At what pressure does the maximum zone-centre phonon frequency without LO shift of HgCdTe2 (P3m1) come to 202 cm⁻¹, within 1 cm⁻¹? Calculations with Stillinger-Weber in LAMMPS answer this. Results are available solely for 0, 1, 2 and 4 GPa.

Initially, at 2 GPa, the value is 206 cm⁻¹.

The value is too high, and one run does not show which way to go, so 1 GPa is tried next: 202 cm⁻¹.

As this lies within the tolerance, no further runs are needed. The search took two runs.